The task is to find, among 8 crystals of space group Pmn2_1, a crystal with a density of 6.2 g/cm³. The tolerance is 0.1 g/cm³. The calculations use PBE+D3(BJ) in the unnamed code, one candidate at a time.

Before the search, the mean atomic mass is known for all candidates. Here are the values.

\begin{tabular}{lr}
\hline
candidate & mean atomic mass (u) \\
\hline
MgAu2SiS4 & 71.8 \\
AgBiPCl & 95.8 \\
W2TeS3 & 98.6 \\
CuSiO3 & 27.9 \\
WMoTe4 & 131.7 \\
WTe2 & 146.3 \\
TaRhTe4 & 132.4 \\
Nb2TeS3 & 68.3 \\
\hline
\end{tabular}

For crystals of space group Pmn2_1, earlier results link mean atomic mass and density. When the mean atomic mass is higher, the density is mostly higher as well. This guides the search.

First, WMoTe4 is calculated. Its density is 8.9 g/cm³.

The value lies above the target. So the next candidate should have a lower mean atomic mass. We take Nb2TeS3, whose mean atomic mass is 68.3 u. The result is 5.5 g/cm³.

A linear estimate from the last two results points to a mean atomic mass of about 81.4 u. The closest remaining candidate is MgAu2SiS4, with 71.8 u. Its result is 5.7 g/cm³.

The result is too low. The search moves to a higher mean atomic mass. The next candidate is AgBiPCl, at 95.8 u. It yields 6.9 g/cm³.

The search ends here without a match. The results so far, together with the rule that guided the search, place the wanted mean atomic mass between 71.8 u and 95.8 u. None of the untried candidates has a mean atomic mass in that range. The closest result was that of MgAu2SiS4, at 5.7 g/cm³.